Target: a shear modulus of 58 GPa, within 2 GPa. Candidates: 11 crystals of three elements. Method: SevenNet-0 in SevenNet, one candidate per run.

Previous calculations provide the following mean nearest-neighbour distance for the candidates.

```
candidate  structure  mean nearest-neighbour distance (Å)
Mg3CdO4         P2/m                                2.167
Hf2Ta3C5        C2/m                                2.244
Ti2AlO5         Cmcm                                1.895
ZnCdO2          P3m1                                2.052
NiAs2O6        P-31m                                1.892
Ti2CuMo9        C2/m                                2.689
MgHg7O8         P3m1                                2.211
Y2AlN3        P6_3mc                                2.094
Pd3RuSi8       Pm-3m                                2.445
Ti3TaO8         C222                                1.971
In8Ag3Au       Pm-3m                                2.907
```

For crystals of three elements, earlier results link a larger mean nearest-neighbour distance to a lower shear modulus in most cases. Candidates are chosen with this in mind. The search starts with MgHg7O8, which gives 12 GPa. The result falls short of the target. Next comes NiAs2O6, whose mean nearest-neighbour distance is smaller at 1.892 Å. Result: 65 GPa. A straight line through the two latest results gives a mean nearest-neighbour distance of about 1.934 Å. Ti3TaO8 comes nearest with 1.971 Å, and its result is 40 GPa. By a linear estimate, the target corresponds to a mean nearest-neighbour distance of about 1.914 Å. Among the remaining crystals, Ti2AlO5 at 1.895 Å is closest. It gives 59 GPa. With this result inside the tolerance, the crystal is identified and the search is complete after four runs.